## Which of the crystals that contain nitrogen reaches a chosen band gap

Using HSE06@PBE in GPAW, we calculate the band gap of 10 crystals that contain nitrogen one after the other until one reaches 4.65 eV within 0.20 eV. We take the crystal structures from relaxations carried out beforehand with PBEsol. We know the mean atomic mass of all candidates in advance, as the table below shows.

```
candidate	structure	mean atomic mass (u)
AlB3N4	Amm2	14
GaB2SbN2	Cm	40
Hf2SiGe3N8	R-3m	51
Si3N4	I-43d	20
SrCaZnN2	Cmcm	44
Mg2SiGeN4	Pc	26
MgZn3Si4N8	P1	28
Al3InN4	Cm	31
Rb2Zr2Au2PN3	Fmm2	82
GaAl3N4	Pm-3m	26
```

The choice of the next candidate follows a trend seen in earlier results for crystals that contain nitrogen: a higher mean atomic mass mostly comes with a smaller band gap.

For Si3N4, our first candidate, the calculation yields 5.55 eV. We are above the target and move to Al3InN4, whose mean atomic mass of 31 u is higher. This gives 3.48 eV. The value lies below the target. We therefore choose Mg2SiGeN4, with a lower mean atomic mass of 26 u, and obtain 4.77 eV. The crystal therefore satisfies the condition, and the search stops here.